The aim is to find the pressure for which Ge2PbC (P3m1) has a volume per atom of 18.2 Å³, with a tolerance of 0.1 Å³. Each run is a calculation with LDA in GPAW 26.7.0. Results can be looked up for the settings 0, 2, 4 and 6 GPa, but not for any intermediate setting.

A first calculation at 0 GPa yields 18.6 Å³. The value so far is too high. Since pressure lowers the volume per atom, the next run moves to 2 GPa, which gives 18.1 Å³. Since this is within the tolerance, the search is complete. An interpolation between the runs suggests that exactly 18.2 Å³ corresponds to about 1.60 GPa.